We seek the strain along [0001] under uniaxial stress at which WSe2 (P6_3/mmc) attains a minimum direct gap of 1.53 eV to within 0.01 eV, determining it through PBE+D3(BJ) calculations in VASP. Because runs can be performed only at -4.5, -3, -1.5 and 0 %, the discussion that follows is confined to these settings.

The search begins at 0 %, where the result is 1.56 eV.

A value that is too high at the very end of the range leaves only the settings on one side to be tried, and the search accordingly moved to −1.5 %, where the result was 1.53 eV.

Since this meets the target of 1.53 eV within the tolerance, the search ended here, having required two runs in all.